Which shear strain between [001] and [010] brings the mean nearest-neighbour distance of Ge2SnSe3 (Cm) to 2.7042 Å, within 0.0006 Å? Calculations with PBEsol, carried out in CP2K, settle this. The settings open to calculation are 0, +1.5, +3 and +4.5 %.

The search starts at 0 %, where the value is 2.7127 Å.

The opening run sat at one end of the range of settings. Its value is too high. This leaves only the settings on one side. The search continues with +3 %, which yields 2.7040 Å.

This value is close enough to the target of 2.7042 Å. No further run is needed.